The task is to find which of 15 crystals that contain tungsten has a volume per atom of 17.992 Å³, within 0.400 Å³. The volume per atom is calculated one candidate at a time with SevenNet-0+D3(BJ) in SevenNet 0.13.0.

What we did know from the start is the mean atomic mass of each crystal:

```
candidate,mean atomic mass (u)
W2Te2SeS (P3m1),122
Li2ZrWO6 (R3),38
W4Te3Se5 (Cm),126
CaWS4 (I4_1/a),59
BaWS4 (I4_1/a),75
W4TeSe7 (P3m1),118
W4Te3S5 (Pm),107
WMoTe2Se2 (P-6m2),115
W2SeS3 (Pmc2_1),90
WMoS4 (P-6m2),68
WMoS4 (C2/m),68
WSeS (P3m1),98
TiWO5 (I4mm),45
Gd2WSiO8 (I-4),55
WS2 (P6_3/mmc),83
```

The choice is guided by earlier results for crystals that contain tungsten: in those, a higher mean atomic mass mostly came with a larger volume per atom. For the first run I took W2Te2SeS, and the result is 21.501 Å³. Too high, so the next choice is a crystal whose mean atomic mass is lower. That is WSeS, at 98 u, and it comes out at 18.736 Å³. The last two results, joined by a straight line, reach the target at a mean atomic mass near 92 u. W2SeS3 is the nearest remaining candidate, at 90 u, and comes out at 18.092 Å³. That is close enough to 17.992 Å³, so the search stops with this crystal.